### Setting the ionisation energy of Bi5SbTe8Se (single layer) by adjusting the biaxial strain in its plane

The target is an ionisation energy of 5.28 eV for Bi5SbTe8Se (single layer), with a tolerance of 0.01 eV, and the setting to be varied is the biaxial strain in its plane. The calculations are done with MS2 in VASP. Only the settings -2, -1, 0, +1 and +2 % are available for the runs.

The initial run is made at 0 % and gives 5.30 eV. The result so far is too high, but with only one point the direction of change is not yet known. A second run at −2 % gives 5.14 eV. The runs at −2 % and 0 % fall on either side of the target, and so −1 %, lying between them, is chosen next. It yields 5.24 eV. No available setting meets the target. The neighbouring settings −1 % and 0 % give results on either side of 5.28 eV, but both lie outside the tolerance. Of the two, 0 % comes closer, with 5.30 eV, and a linear interpolation between them places the target at about −0.3 %.